### Target band gap among films that contain magnesium

Goal: a band gap of 2.218 eV, within 0.100 eV, among 16 films that contain magnesium. One candidate per run, calculated with PBEsol in VASP. Earlier calculations give the mean nearest-neighbour distance of each candidate:

```json
[
  {"candidate": "LiMgN(101)", "crystal structure": "P4_2/mmc", "film": "11.5 Å", "mean nearest-neighbour distance (Å)": 2.0879},
  {"candidate": "Mg3Zn2HgO6(100)", "crystal structure": "C2", "film": "9.8 Å", "mean nearest-neighbour distance (Å)": 1.9493},
  {"candidate": "Mg2BeSi3N6(110)", "crystal structure": "–", "film": "10 Å, Be at the surface", "mean nearest-neighbour distance (Å)": 1.7638},
  {"candidate": "MgAl2Cu(001)", "crystal structure": "Cmcm", "film": "14.2 Å", "mean nearest-neighbour distance (Å)": 2.5260},
  {"candidate": "MgIn(110)", "crystal structure": "P4/mmm", "film": "9.1 Å", "mean nearest-neighbour distance (Å)": 3.1474},
  {"candidate": "Sr2MgWO6(100)", "crystal structure": "I4/m", "film": "5.6 Å", "mean nearest-neighbour distance (Å)": 1.9511},
  {"candidate": "Y2MgC2(11-20)", "crystal structure": "P-6m2", "film": "3.7 Å", "mean nearest-neighbour distance (Å)": 2.3614},
  {"candidate": "MgScPtSi(10-10)", "crystal structure": "P6_3mc", "film": "3.7 Å", "mean nearest-neighbour distance (Å)": 2.4525},
  {"candidate": "MgZn3O4(11-20)", "crystal structure": "P3m1", "film": "6.5 Å", "mean nearest-neighbour distance (Å)": 1.9053},
  {"candidate": "Mg4TeSe3(010)", "crystal structure": "Cm", "film": "4.3 Å", "mean nearest-neighbour distance (Å)": 2.5345},
  {"candidate": "MgGeTeO2(100)", "crystal structure": "–", "film": "11 Å, Te at the surface", "mean nearest-neighbour distance (Å)": 2.0678},
  {"candidate": "MgSiN2(100)", "crystal structure": "Pna2_1", "film": "13.2 Å", "mean nearest-neighbour distance (Å)": 1.7913},
  {"candidate": "LiMg(110)", "crystal structure": "CsCl type", "film": "19.4 Å", "mean nearest-neighbour distance (Å)": 2.9317},
  {"candidate": "MgCdSnO4(010)", "crystal structure": "–", "film": "10 Å, Mg at the surface", "mean nearest-neighbour distance (Å)": 2.0509},
  {"candidate": "Mg2Al3Ga5Au5(110)", "crystal structure": "–", "film": "11 Å, Mg at the surface", "mean nearest-neighbour distance (Å)": 2.5909},
  {"candidate": "MgGeO2(001)", "crystal structure": "Pnma", "film": "10.1 Å", "mean nearest-neighbour distance (Å)": 1.8948}
]
```

Earlier results for films that contain magnesium indicate that those with a larger mean nearest-neighbour distance mostly have a smaller band gap, and the search uses this.

First, MgGeTeO2(100) is calculated. Its band gap is 0.000 eV.

Too low. A candidate with a smaller mean nearest-neighbour distance is next, Mg2BeSi3N6(110) (1.7638 Å), which gives 2.744 eV.

Linear estimate: mean nearest-neighbour distance of about 1.8221 Å. Nearest remaining candidate: MgSiN2(100) (1.7913 Å), giving 2.270 eV.

The search stops here, since this crystal matches 2.218 eV.